### Locating the pressure at which AlBN2 (P-6m2) attains a target band gap

Calculations with PBE+D3(BJ) (GPAW 26.7.0) are used to find the pressure that brings the band gap of AlBN2 (P-6m2) to 1.65 eV, within 0.03 eV. Calculations are available only at the following settings: 0, 2, 4 and 8 GPa.

Starting at 0 GPa, the calculation returns 2.25 eV. With the first result, obtained at the end of the range, exceeding the target, the remaining candidates all lie on one side. 2 GPa follows and yields 2.05 eV. The step went the right way but fell short. A run further on, at 8 GPa, yields 1.66 eV. This meets the target of 1.65 eV within tolerance, and the search stops.

The runs, in chronological order, are summarized in the following table.

```json
[
  {"pressure (GPa)": 0, "band gap (eV)": 2.25},
  {"pressure (GPa)": 2, "band gap (eV)": 2.05},
  {"pressure (GPa)": 8, "band gap (eV)": 1.66}
]
```